I wanted to find the biaxial strain in the (0001) plane at which Ga3GeBiTe7 (P3m1) has a mean nearest-neighbour distance of 2.9193 Å, give or take 0.0010 Å, and used rVV10 in the unnamed plane-wave code to get there. My runs are limited to -0.75, 0, +0.75 and +1.5 %, with nothing in between.

I started at +1.5 % and got 2.9391 Å. At this point the value is too high. Since stretching a crystal usually moves its atoms apart, I moved to +0.75 %, which gave 2.9294 Å.

The straight line through the last two results hits the target around −0.03 %. The closest setting is 0 %, and that gives 2.9198 Å. This one is on target: 0 % gives 2.9198 Å. In total I needed three runs.